Among 12 crystals of space group C2/m, a crystal with a net spin moment per atom of 1.415 μB, within 0.060 μB, was sought. Candidates were calculated one after another with PBE in SIESTA. The structures used here had previously been relaxed with PBEsol.

Before the search, the density of states near the Fermi level of every candidate was available from earlier work, and these values were tabulated as follows.

| candidate | DOS within 0.2 eV of the Fermi level (states/eV per atom) |
|---|---|
| FeAgPd2O4 | 0.6 |
| NaScMn4As4 | 0.6 |
| Ni6Pt | 1.6 |
| Ni5Pd | 1.6 |
| Nb3CrN4 | 0.5 |
| TaMnSi2Pb2 | 0.6 |
| FeCo2Ni2 | 1.0 |
| HfMnSi2Pb2 | 0.6 |
| Fe3Ni2 | 1.0 |
| Co6Ir | 1.3 |
| Ti3CrN4 | 0.4 |
| FeCo4 | 0.9 |

Earlier results for crystals of space group C2/m showed that those with a higher density of states near the Fermi level mostly had a larger net spin moment per atom, and this guided the choice of candidates. The first candidate was Nb3CrN4, whose net spin moment per atom came out as 0.308 μB. Since the result was too low, the next candidate was chosen with a higher density of states near the Fermi level. This was Co6Ir (1.3 states/eV per atom), which gave 1.413 μB. After two runs, Co6Ir was found to meet the target with 1.413 μB.